## Tuning the volume per atom of AlGa2InBi3As (Cm) by strain along [010] under uniaxial stress

We look for the strain along [010] under uniaxial stress that brings the volume per atom of AlGa2InBi3As (Cm) to 30.973 Å³, within 0.020 Å³, calculating each setting with PBEsol in the unnamed plane-wave code. The settings available for the runs are -1, 0, +1 and +2 %, and no others.

Run one is at 0 %. It gives 30.741 Å³. Our value is too low, and stretching a crystal usually gives it more volume. The search therefore moves to +1 %, where we get 30.854 Å³.

The linear estimate from the last two runs puts the target near +2.1 %. We run at +2 %, the closest setting available, and get 30.966 Å³. This meets the target of 30.973 Å³ within the tolerance. The search is complete.

The runs described above are summarized below in the order they were performed.

| strain (%) | volume per atom (Å³) |
|---|---|
| 0 | 30.741 |
| 1 | 30.854 |
| 2 | 30.966 |